To find which of 9 crystals of space group P6/mmm comes within 0.300 ×10⁻¹⁶ Ω m² of a product of resistivity and mean free path of 5.822 ×10⁻¹⁶ Ω m², I ran r2SCAN in the unnamed code for one candidate at a time. For each candidate, the volume per atom is known from previous calculations:

| candidate | volume per atom (Å³) |
|---|---|
| Ni3AuSn2 | 16.6 |
| W | 16.3 |
| NbB2 | 9.2 |
| LaRu2 | 22.8 |
| MgCu2 | 14.0 |
| SrPd5 | 18.6 |
| CaPd5 | 17.9 |
| NbAl2 | 16.2 |
| MgB2 | 9.5 |

For crystals of space group P6/mmm, earlier results show a larger product of resistivity and mean free path mostly in those with a larger volume per atom. The search follows this.

First candidate: MgB2, giving 9.305 ×10⁻¹⁶ Ω m². Above the target. NbB2 has a smaller volume per atom, 9.2 Å³, and gives 6.040 ×10⁻¹⁶ Ω m². So this crystal is the one that was wanted, and no further candidates need to be checked.